Looking among crystals that contain titanium for a set maximum zone-centre phonon frequency without LO shift

Of 11 crystals that contain titanium, one is sought whose maximum zone-centre phonon frequency without LO shift is 345.3 cm⁻¹, within 20.0 cm⁻¹. Runs use SevenNet-0 in SevenNet, one candidate after another. The table lists the mean nearest-neighbour distance for each candidate, taken from earlier calculations.

```
candidate            mean nearest-neighbour distance (Å)
ZrTiGe2O6 (P4/mmm)                                2.1066
HfTiPb2O6 (Fm-3m)                                 2.1702
Ti4NbN5 (R-3m)                                    2.1347
TiFe (CsCl type)                                  2.5597
La2TiInO6 (P4/mmm)                                2.1572
TiFeCoNi (P4mm)                                   2.5046
SrTi2PbO6 (Fm-3m)                                 2.1427
Sr3HfTi2O9 (P4/mmm)                               2.1446
Ti2AlAgO6 (P4/mmm)                                2.0546
Ti3Nb2Cr3N8 (Pm)                                  2.0581
ZrHf2TiS8 (I-42m)                                 2.4781
```

Earlier results suggest a rule for crystals that contain titanium. Those with a larger mean nearest-neighbour distance mostly show a lower maximum zone-centre phonon frequency without LO shift, and the next candidate is picked accordingly.

First candidate: TiFeCoNi. It gives 260.5 cm⁻¹.

The result falls short. Choosing a smaller mean nearest-neighbour distance leads to ZrHf2TiS8 (2.4781 Å), which gives 348.1 cm⁻¹.

The crystal matches the target of 345.3 cm⁻¹, so no further crystals need checking.